**A search over crystals with the half-Heusler structure for a target transverse speed of sound**

The goal is a transverse speed of sound of 1.670 km/s, within 0.100 km/s. The candidates are 11 crystals with the half-Heusler structure. We compute them one by one using PBEsol in GPAW.

Here is the mean nearest-neighbour distance of each candidate. We know these from earlier calculations.

| candidate | mean nearest-neighbour distance (Å) |
|---|---|
| LuHgSn | 2.935 |
| LiAlSi | 2.561 |
| MgCuSn | 2.664 |
| ZnCuP | 2.425 |
| LiMgSn | 2.753 |
| NbCoSi | 2.414 |
| TaCoSn | 2.552 |
| MgAgSn | 2.787 |
| MgAuSn | 2.778 |
| ZrPdSn | 2.730 |
| TiCoAs | 2.401 |

Here is a rule of thumb for crystals with the half-Heusler structure. When the mean nearest-neighbour distance is larger, the transverse speed of sound is mostly lower. Earlier results support this, and we use it to choose.

1. We calculate LiAlSi first and get 5.220 km/s.
2. The result is too high, so the next mean nearest-neighbour distance should be larger. LuHgSn has 2.935 Å. It gives 0.423 km/s.
3. A linear estimate from the last two points says the mean nearest-neighbour distance should be about 2.838 Å. The closest remaining candidate is MgAgSn, with 2.787 Å. Its result is 1.994 km/s.

Look at the window first. By our rule and the results, the mean nearest-neighbour distance we want sits between 2.787 Å and 2.935 Å. Now look at what is left to try. Nothing untried lands between those two values. The nearest result came from MgAgSn, with 1.994 km/s.